At which share of Sc replaced by Y does the mean nearest-neighbour distance of Sc2O3 (Pnma) reach 2.11 Å, within 0.01 Å? I ran HSE06 calculations in the unnamed plane-wave code to find out. Calculations were possible at 0, 25, 50, 87.5 and 100 %, and at no other settings.

Run 1 at 87.5 % comes out at 2.22 Å.
That's too high, and one run doesn't show which way to go, so the next is at 100 %. It gives 2.26 Å.
A linear estimate gives about 53 %. The closest available setting is 50 %, with 2.17 Å.
A straight line through the last two runs reaches the target at about 17 %. The nearest available setting is 25 %, which gives 2.11 Å.
That meets the target of 2.11 Å within the tolerance. The search is finished.